This section seeks the biaxial strain in the (001) plane at which AlGa3Sb4 (Cm) attains a volume per atom of 29.6 Å³, to within 0.1 Å³, using PBEsol as implemented in VASP. Calculations are available only at -1.2, 0, +1.2 and +2.4 %, so the answer can be given only in terms of these settings.

Starting at 0 %, the first run returns 28.7 Å³.

It is established that stretching a crystal usually gives it more volume. As the value found up to this point is too low, the search continued at +2.4 %, where the calculation gave 29.6 Å³. The result is thus within the tolerance, which concludes the search after two runs.